## Search over biaxial strain in the (001) plane for a target mean nearest-neighbour distance in NiPtSiGe (Pmc2_1)

At which biaxial strain in the (001) plane does the mean nearest-neighbour distance of NiPtSiGe (Pmc2_1) come to 2.3676 Å, to within 0.0007 Å? Calculations with PET-OMat-S in UPET are used to answer this. Calculations are available only at the following settings: -1, -0.5, 0, +0.5 and +1 %.

A first calculation at 0 % returns 2.3655 Å. So far the result is too low. It is known that stretching a crystal usually moves its atoms apart. The search therefore moves to +1 %, which yields 2.3727 Å.

A linear estimate based on the last two results places the target near +0.29 %. The closest setting that can be used is +0.5 %, and it yields 2.3689 Å. The search ends without a setting that satisfies the tolerance. The results for 0 % and +0.5 %, which are adjacent among the available settings, bracket the target of 2.3676 Å, yet both fall outside the tolerance. The nearest result is 2.3689 Å, at +0.5 %. A straight line between the two points meets the target at approximately +0.31 %.